### Finding the biaxial strain in the (010) plane that gives NiRuSiGe (P2_1/m) a chosen mean nearest-neighbour distance

For NiRuSiGe (P2_1/m), which biaxial strain in the (010) plane gives a mean nearest-neighbour distance of 2.4049 Å, within 0.0020 Å? We answer this with calculations in SIESTA 5.4.2, using PBEsol. The choice of settings is limited to 0, +1.5, +3 and +4.5 %, and no further values can be calculated.

A first calculation at 0 % yields 2.3690 Å. As things stand the result is too low. We know that stretching a crystal usually moves its atoms apart, and this points towards +3 %. That setting gives 2.4040 Å. The value lies inside the tolerance, so the search finishes with two runs.